Calculations with MACE-MPA-0+D3(BJ) in MACE were used to determine at which biaxial strain in the (001) plane the in-plane stress of Ba2SrTi3O9 (Cm) came to 1.652 GPa, within 0.300 GPa. Runs could be performed only at -1, -0.5, +0.5 and +1 %.

Starting at -1 %, the first result was -3.216 GPa.

Because more stretching needs more tensile stress, and the value obtained so far was too low, the appropriate next setting was +0.5 %. It gave 1.496 GPa. Since this fell within the tolerance, the search stopped after two runs.